A target density among crystals of three elements

The search looks among 10 crystals of three elements for one with a density of 4.7 g/cm³, within 0.2 g/cm³. Each candidate is calculated in turn with revPBE in the unnamed code.

Each candidate's mean atomic mass is known beforehand, as listed below.

```
candidate         structure  mean atomic mass (u)
FePdB2               Pmn2_1                  46.0
BaBe3O4               P-62c                  28.5
ScAlO3     cubic perovskite                  24.0
Sn2SeS                 R-3m                  87.1
SiGe5N8                  Pm                  35.9
CrMoC2               P4/mmm                  43.0
Lu2Ni3Si5              Ibam                  66.6
LiAlO2                 R-3m                  16.5
In2SbP                P-4m2                  95.6
NbAl2Ir               I-4m2                  84.8
```

The search was guided by earlier results for crystals of three elements. In these, the density is mostly higher where the mean atomic mass is higher.

First, LiAlO2 is tried. It gives a density of 3.2 g/cm³. The result is below the target. So the next candidate has a higher mean atomic mass: SiGe5N8, at 35.9 u. It gives 4.8 g/cm³. This crystal is therefore the one sought.